We have 8 films with (11-20) faces and want one whose surface energy is 1.330 J/m², give or take 0.020 J/m². The surface energy is calculated with LAMMPS at the EAM level, one crystal at a time. From earlier calculations we already know the mean nearest-neighbour distance of each candidate:

\begin{tabular}{lrrr}
\hline
candidate & crystal structure & film & mean nearest-neighbour distance (Å) \\
\hline
CoCu2(11-20) & CdI2 type & 5.0 Å & 2.466 \\
Zr(11-20) & hcp & 9.6 Å & 3.102 \\
ZrAl(11-20) & WC type & 10.8 Å & 3.005 \\
AgAu2Pd(11-20) & P-6m2 & 8.7 Å & 2.721 \\
FeNi(11-20) & WC type & 7.6 Å & 2.457 \\
Co2NiPd(11-20) & R-3m & 3.8 Å & 2.461 \\
AgW2(11-20) & CdI2 type & 9.3 Å & 2.744 \\
AlCu(11-20) & WC type & 7.0 Å & 2.608 \\
\hline
\end{tabular}

We can use earlier results for films with (11-20) faces here: those with a larger mean nearest-neighbour distance mostly have a lower surface energy, so this guides the choice. We begin with Co2NiPd(11-20), which gives a surface energy of 2.014 J/m². That is too high, so we pick a crystal with a larger mean nearest-neighbour distance: ZrAl(11-20), whose mean nearest-neighbour distance is 3.005 Å. It gives 1.318 J/m². This lies within the tolerance, so we have found our crystal after two runs.